We want the pressure at which ScAlBi2O6 (P4/mmm) has a lattice parameter c of 7.70 Å, give or take 0.01 Å. The runs below use PBE in GPAW. The settings available are 0, 2, 4 and 6 GPa. No other values can be run.

Starting at 0 GPa, the run gives 7.79 Å. At this point the result is too high. The physics helps here: pressure usually shortens the lattice parameters. So 2 GPa is the sensible next step, and it returns 7.76 Å.

Drawing a straight line through the last two points puts the target near 6.0 GPa. The closest setting I can use is 6 GPa, and it gives 7.70 Å. That is within the tolerance, so the search stops here.